## Data for Pt4SnSe10 (single layer): band gap against biaxial strain in its plane

The biaxial strain in its plane at which the band gap of Pt4SnSe10 (single layer) comes to 1.06 eV, within 0.01 eV, is sought. Calculations were performed with PBEsol in VASP. No settings other than 0, +1, +2 and +3 % were considered in the calculations.

The search is started at 0 %, where 0.97 eV is obtained. A value that was too low was obtained in the first run, which used one of the two extreme settings. The remaining candidates all lay on one side, and +2 % was taken next. The result was 1.06 eV. The deviation from the target is within the tolerance. The search was therefore closed.